I have 11 films that contain silver to choose from, and I want one with a work function of 3.422 eV within 0.060 eV. I compute the work function for one candidate at a time, with r2SCAN in the unnamed code. Before choosing, I collected the mean nearest-neighbour distance of each candidate from earlier calculations, as shown in the following table.

```
candidate,crystal structure,film,mean nearest-neighbour distance (Å)
AlCu4Ag2Sn(100),–,"9 Å, Al at the surface",2.5985
CuAg2Sn(100),Pmn2_1,6.9 Å,2.7877
In2Ag(101),I4/mcm,13.4 Å,2.8752
Zn2CdCu2AgPt2(110),–,"9 Å, Cd at the surface",2.5947
Th2Ag(101),I4/mcm,4.5 Å,3.0779
Th4CuAg(101),–,"9 Å, Ag at the surface",2.9593
Ag3Au2(0001),R-3m,11.8 Å,2.8964
LiAg(110),CsCl type,11.1 Å,2.6757
Ag2Mo3(100),C2/m,6.8 Å,2.5462
Cu9Ag6Au5(111),–,"11 Å, Ag at the surface",2.6129
Th4AgAu(101),–,"9 Å, Au at the surface",3.0645
```

Among films that contain silver, earlier results show that a larger mean nearest-neighbour distance mostly goes with a smaller work function. I let this guide which candidate to try.

First I calculated CuAg2Sn(100), and the work function is 4.481 eV. Above target, so the next candidate is Th2Ag(101), with a larger mean nearest-neighbour distance of 3.0779 Å. It gives 3.225 eV. Drawing a straight line through the two latest results suggests a mean nearest-neighbour distance of roughly 3.0324 Å. The closest remaining crystal is Th4AgAu(101), at 3.0645 Å, which yields 3.250 eV. The value is too low. So the next pick is Ag3Au2(0001), whose mean nearest-neighbour distance is smaller, at 2.8964 Å. It gives 4.546 eV. The value is above the target. I therefore chose Th4CuAg(101), with its larger mean nearest-neighbour distance of 2.9593 Å, and got 3.410 eV. With this result, I have found the crystal I was looking for, after five runs.